Searching crystals that contain aluminium for the desired shear modulus

This section follows a search through 16 crystals that contain aluminium for a shear modulus of 104 GPa, with a tolerance of 5 GPa, where each candidate was calculated in turn with PET-MAD-S 1.6+D3(BJ) in UPET. Known from earlier work, the mean nearest-neighbour distance of each candidate appears in the table below.

```
candidate,mean nearest-neighbour distance (Å)
Al8Te2Se3S3 (P3m1),2.4498
Sc4AlGaIn2N8 (Cm),2.1691
AlGa4As5 (I-4),2.4423
AlIn6As7 (R3m),2.5847
Al3Ga3Sb3As2P (P31m),2.4663
AlGaIn2Sb4 (I-42m),2.7021
Al4SbAs2P (Amm2),2.4405
ScAlGaN3 (I4mm),2.0139
Al2GaB3P6 (Cm),2.0685
YAlInN3 (P3m1),2.2280
AlGaAg2Se4 (I-4),2.4537
YScAlN3 (P3m1),2.2074
Al2BP2N (P3m1),1.9493
Al2AsPSe4S4 (P-4),2.2022
AlGaIn4Sb2As4 (C2),2.5868
Al3Ga3Sb3AsP2 (P31m),2.4512
```

For crystals that contain aluminium, previous results indicate that the shear modulus is mostly lower when the mean nearest-neighbour distance is larger, and the search made use of this.

The first candidate is AlGaIn2Sb4, whose shear modulus comes out as 23 GPa. Being too low, the result leads to Al4SbAs2P, a candidate with a smaller mean nearest-neighbour distance of 2.4405 Å. Its calculation gives 37 GPa. The value is too low, which points to a crystal with a smaller mean nearest-neighbour distance, and Sc4AlGaIn2N8, whose mean nearest-neighbour distance is 2.1691 Å, yields 135 GPa. A straight line through the last two results puts the target at a mean nearest-neighbour distance of about 2.2550 Å. Of the candidates left, YAlInN3 comes nearest, at 2.2280 Å, and it gives 105 GPa. That matches 104 GPa within the tolerance, so this crystal is the one being looked for.